The question is which of 10 crystals that contain oxygen has a density of 4.5 g/cm³, within 0.2 g/cm³. The density is calculated for one candidate at a time with PBEsol in the unnamed code.

The mean atomic mass is already known for every candidate, as listed below.

```
candidate            mean atomic mass (u)
ZrTiPb2O6 (Fm-3m)                   64.95
Mg6CdO7 (R-3m)                      26.45
MgHfO3 (R-3)                        50.16
Fe2SeO6 (P4_2/mnm)                  31.85
Ba2NbInO6 (P4/mmm)                  57.84
Mg2CuHg3O6 (C2/m)                   67.49
In2O3 (Ia-3)                        55.53
Y3AlO6 (Cm)                         38.97
Ca2Eu2As2O (I4/mmm)                 78.56
SiGeO4 (P6_3)                       27.45
```

Earlier results show that, for crystals that contain oxygen, those with a higher mean atomic mass mostly have a higher density. The choice of candidates follows this. Starting with ZrTiPb2O6, the calculated density is 8.3 g/cm³. Too high, so the next choice is SiGeO4, whose mean atomic mass is lower at 27.45 u. The result is 2.8 g/cm³. Drawing a straight line through the last two points, the target corresponds to a mean atomic mass near 39.04 u. The nearest remaining crystal is Y3AlO6 (38.97 u), which gives 4.6 g/cm³. With this result the crystal counts as a match for 4.5 g/cm³, and no further candidates need to be checked.